### Density of NbW2Mo2 (Fmmm) as a function of biaxial strain in the (100) plane

This section determines, by PET-MAD-S 1.6 calculations in UPET, the biaxial strain in the (100) plane for which the density of NbW2Mo2 (Fmmm) is 13.12 g/cm³, within 0.02 g/cm³. The setting can take only the values -1, 0, +1 and +2 %, and no others are available for calculation.

Starting at 0 %, the calculation gives 13.29 g/cm³. At this stage the result was too high. It is known that stretching a crystal usually lowers its density. Accordingly, the search moved to +2 %, where the calculated value was 12.97 g/cm³.

A straight line through the last two runs reaches the target at about +1.1 %. The nearest available setting, +1 %, gives 13.13 g/cm³. As this is within the tolerance of the target value, no further runs were made. The search required three runs.